### Target transverse strain for InAs (zinc blende): search over strain along [001] under uniaxial stress

This search targets a transverse strain of -0.76 %, within 0.07 %, for InAs (zinc blende), varying the strain along [001] under uniaxial stress. All runs use PBE+D3(BJ)+SOC in SIESTA. Calculations are available only at the following settings: -2, -1, +1 and +2 %.

Run 1 is made at -1 % and gives 0.37 %. It is known that a crystal that is stretched in one direction usually shrinks across it. As the value was too high, the search moved to +1 %, and the result was -0.36 %. A straight line through the last two runs reaches the target at about +2.1 %. The nearest available setting is +2 %, which gives -0.72 %. This lies within the tolerance of the target value, and the search ends here.